# Solution: a crystal among crystals of four elements with a set elastic constant C33

We search 15 crystals of four elements for an elastic constant C33 of 169 GPa, allowing 20 GPa. The candidates are calculated one after another with PBEsol, using the unnamed code.

Earlier calculations give the volume per atom of each candidate, as listed in the table below.

<table>
<tr><th>candidate</th><th>structure</th><th>volume per atom (Å³)</th></tr>
<tr><td>ZnAlPSe</td><td>R3m</td><td>21.27</td></tr>
<tr><td>MgZnCd2Se4</td><td>I-4</td><td>26.06</td></tr>
<tr><td>LuScAs2O8</td><td>I-4m2</td><td>12.04</td></tr>
<tr><td>TiNbPC</td><td>P4/mmm</td><td>12.94</td></tr>
<tr><td>WMoSi2Ge2</td><td>P4mm</td><td>14.08</td></tr>
<tr><td>Li5MoP2N</td><td>P4/mmm</td><td>12.29</td></tr>
<tr><td>ZrHfSi2S8</td><td>I-4m2</td><td>20.62</td></tr>
<tr><td>Al3CuAs2Se2</td><td>P-4m2</td><td>22.05</td></tr>
<tr><td>ZrHf2WN4</td><td>P3m1</td><td>11.08</td></tr>
<tr><td>AlCu2AgTe4</td><td>I-42m</td><td>26.89</td></tr>
<tr><td>SrMg2InGe</td><td>I4mm</td><td>25.01</td></tr>
<tr><td>Ga6Sb3As2P</td><td>P3m1</td><td>25.12</td></tr>
<tr><td>TiAlNiRu</td><td>P4mm</td><td>13.13</td></tr>
<tr><td>Al2GaSbAs2</td><td>P3m1</td><td>24.85</td></tr>
<tr><td>AlRhRuW</td><td>P4mm</td><td>13.83</td></tr>
</table>

Among crystals of four elements, a larger volume per atom mostly goes with a lower elastic constant C33, according to earlier results. We use this to choose the next candidate.

The first candidate is AlCu2AgTe4, with an elastic constant C33 of 67 GPa.

The value falls short of the target, which points to a crystal with a smaller volume per atom. Al3CuAs2Se2 has 22.05 Å³, and its calculation gives 100 GPa.

A linear estimate based on the last two results points to a volume per atom of about 11.93 Å³. We take LuScAs2O8, whose volume per atom of 12.04 Å³ is closest among those left, and get 348 GPa.

A straight line through the last two results puts the target at a volume per atom of about 19.26 Å³. Among the remaining candidates, ZrHfSi2S8 comes nearest, with 20.62 Å³, and gives 234 GPa.

To bring the value down, we pick a crystal whose volume per atom is larger: ZnAlPSe, at 21.27 Å³. The result is 143 GPa.

To summarize the outcome: the wanted crystal should have a volume per atom between 20.62 Å³ and 21.27 Å³, judging by the results and by the rule used throughout. None of the untried candidates lies there, so the search stops without a match. For reference, the closest value is 143 GPa, found for ZnAlPSe.